Which of 15 crystals that contain yttrium has a band gap of 3.5 eV, within 0.2 eV? To answer this, the band gap was calculated for one candidate at a time with LDA in VASP 6.6.1. Below, the candidates are listed together with their mean atomic mass, which is known beforehand.

```
candidate  structure  mean atomic mass (u)
NaYSe2          R-3m                  67.5
YSc          WC type                  66.9
YAl3N4          Pmmm                  28.2
YNiPt4          Cmmm                 154.7
Y2O3            R-3c                  45.2
Y6InBN8         C2/m                  48.2
YMgPt          P-62m                 102.8
YAlGa2N4          Pm                  38.9
YAlGaN3           Cm                  37.9
YF3             Immm                  36.5
YTi2NbO8         I-4                  33.8
Y3AlN4          R-3m                  43.7
LaY2BiSe4     P4/mmm                 105.2
YCu5          P6/mmm                  67.8
LaYO3           R-3c                  55.2
```

Among crystals that contain yttrium, a higher mean atomic mass has mostly gone with a smaller band gap in earlier results, and the choice of candidates follows this trend.

The search opens with LaYO3, whose band gap comes out at 4.3 eV.

As the value is above the target, YCu5 is chosen next for its higher mean atomic mass of 67.8 u, and it gives 0.0 eV.

Since the value falls short, a candidate with a lower mean atomic mass comes next. That is YSc (66.9 u), which gives 0.0 eV.

At the end of the search, no candidate matched. The results so far, combined with the rule that guided the selection, narrow the expected mean atomic mass to values between 55.2 u and 66.9 u. No candidate left untried falls within these bounds. The closest result, 4.3 eV, was obtained for LaYO3 over three runs in total.